At which share of O replaced by F does the lattice parameter b of SnO2 (Pbcn) reach 5.750 Å, give or take 0.006 Å? Calculations with PBEsol in the unnamed plane-wave code can answer that. Results can be obtained for 0, 3.12, 6.25 and 12.5 % and nothing in between.

We start at 3.12 % and get 5.780 Å. The value is above the target, and it is not yet clear which way the setting should change. At 0 % the result is 5.751 Å. This is close enough to the target of 5.750 Å, and the search stops.